Finding a crystal with a given surface energy among films with (010) faces that contain antimony

It was to be found which of 8 films with (010) faces that contain antimony reaches a surface energy of 0.47 J/m², within 0.01 J/m². For this, the candidates were calculated one at a time with PBEsol, using VASP. For each candidate the mean nearest-neighbour distance was known beforehand from earlier calculations, as shown in the following table.

```
candidate           crystal structure    film  mean nearest-neighbour distance (Å)
GeSnSb2Te3Se2(010)                 Cm   8.9 Å                               2.7717
In4SbAsP2(010)                     Cm   4.3 Å                               2.5447
Ga5SbAs4(010)                      Cm   8.2 Å                               2.4575
InAlSb2(010)                       Cm   5.6 Å                               2.8933
In6Sb2AsP3(010)                    Cm   6.5 Å                               2.5930
CdSb(010)                        Pbca  12.4 Å                               2.7883
Ga2InSb2P(010)                   Imm2   4.3 Å                               2.5205
Al2Ga3Sb3As2(010)                  Cm   4.2 Å                               2.4749
```

The candidates were chosen with the help of earlier results for films with (010) faces that contain antimony, in which a larger mean nearest-neighbour distance mostly goes together with a lower surface energy.

First, GeSnSb2Te3Se2(010) was calculated, with a result of 0.27 J/m². Too low, so the search moved to a smaller mean nearest-neighbour distance, choosing Ga5SbAs4(010) at 2.4575 Å. It gave 0.63 J/m². From a straight line through the last two results, a mean nearest-neighbour distance of about 2.5971 Å would be needed. In6Sb2AsP3(010), with 2.5930 Å, is the closest of those left and gave 0.54 J/m². The search has been stopped without a match. From the results so far and the rule that guided the search, the wanted crystal should have a mean nearest-neighbour distance between 2.5930 Å and 2.7717 Å, but none of the untried candidates falls in that range. The closest result was that of In6Sb2AsP3(010), with 0.54 J/m².